Selecting from crystals of four elements by band gap

This section describes a search among 11 crystals of four elements for a band gap of 2.3 eV, within a tolerance of 0.2 eV. Each candidate was calculated in turn with PBEsol0 as implemented in VASP 6.6.1. We did not relax the structures again. They had already been relaxed with PBE. For all candidates, the mean atomic mass is already known. The values are given in the following table.

| candidate | mean atomic mass (u) |
|---|---|
| Al2BAsN4 (Pm) | 24 |
| Sr2ScNbO6 (P4/mmm) | 41 |
| ScVSi2O8 (I-4m2) | 23 |
| Li8SiGeO8 (Amm2) | 16 |
| SiGe2SnO8 (P-1) | 35 |
| YScInN3 (I4mm) | 48 |
| Mg2SiSnO6 (R3) | 29 |
| HfTiV2O8 (Pm) | 38 |
| Ba2SrTi3O9 (P3m1) | 43 |
| Ga4In2As3P3 (Cm) | 69 |
| In6SbAs2P3 (P31m) | 88 |

Among crystals of four elements, a higher mean atomic mass mostly goes with a smaller band gap, according to earlier results. This guides which candidate to try next.

For the first candidate, Sr2ScNbO6, the calculation yields a band gap of 2.8 eV.

Since the result is too high, we moved to a higher mean atomic mass and calculated YScInN3 (48 u), obtaining 2.4 eV.

This crystal therefore meets the requirement, and no further candidates need to be calculated.